### Finding the biaxial strain in the (10-10) plane that gives GaIn3N4 (P6_3mc) a set mean nearest-neighbour distance

We look for the biaxial strain in the (10-10) plane that brings the mean nearest-neighbour distance of GaIn3N4 (P6_3mc) to 2.0228 Å, to within 0.0010 Å, with LDA calculations run in VASP. You can run the calculation at -1, 0, +1 and +2 %, but at no other setting.

The run at 0 % comes first and returns 2.0066 Å.

So far the result is too low, and stretching a crystal usually moves its atoms apart. The search therefore moves to +1 % and obtains 2.0148 Å.

The linear estimate from the last two runs is about +2.0 %, so the next run is at +2 %, the closest available setting: 2.0233 Å.

The result is close enough to 2.0228 Å, and the search ends here.